Which of 10 crystals that contain titanium has a formation energy of -2.4289 eV/atom, within 0.1000 eV/atom? We calculate the formation energy for one candidate at a time, with PBE in the unnamed plane-wave code. Below is the volume per atom of each candidate, as found in earlier calculations.

```
candidate,volume per atom (Å³)
Ti2Ge3SnO9 (P4/mmm),12.252
HfTi3O8 (C2/m),11.184
Hf4TiTa3Si8 (Pmm2),16.844
TiZnO3 (Pna2_1),10.437
TiSiGe (Pnma),15.277
TiNb2CrN4 (P2/m),10.026
TiAl2CoPt2 (Amm2),14.289
Hf3TiO8 (Pmm2),11.177
HfTi3Si4 (Pmm2),15.596
Ti4PdPt3Si8 (Pm),15.819
```

Earlier results for crystals that contain titanium show a pattern. Those with a larger volume per atom mostly have a higher formation energy. We use this to choose the next candidate.

The first candidate is HfTi3Si4. Its formation energy comes out as -0.4904 eV/atom.

This is too high. So we pick a crystal with a smaller volume per atom: HfTi3O8, with 11.184 Å³. It gives -3.1038 eV/atom.

A linear estimate through the two most recent results gives a volume per atom of about 12.323 Å³. Of the candidates still available, Ti2Ge3SnO9 lies nearest at 12.252 Å³, and its result is -1.6292 eV/atom.

The search is over, and it found nothing. By the results and the search rule, the volume per atom of the wanted crystal should be between 11.184 Å³ and 12.252 Å³. No untried candidate has a value there. The best result was that of HfTi3O8, which gave -3.1038 eV/atom.